Goal for AuGe4 (Ccce): find the biaxial strain in the (010) plane that gives a volume per atom of 18.646 Å³, to within 0.020 Å³. Runs are done in the unnamed code at the PBEsol level. The available settings are -1.2, 0, +1.2 and +2.4 %, and no others can be run.

Run 1, at +2.4 %, yields 18.936 Å³.

So far the value is too high. Known from physics: stretching a crystal usually gives it more volume. Next run uses +1.2 % and gives 18.807 Å³.

Straight-line estimate: -0.3 %. The run at 0 %, nearest to it, yields 18.648 Å³.

Close enough to 18.646 Å³. Stopped after three runs.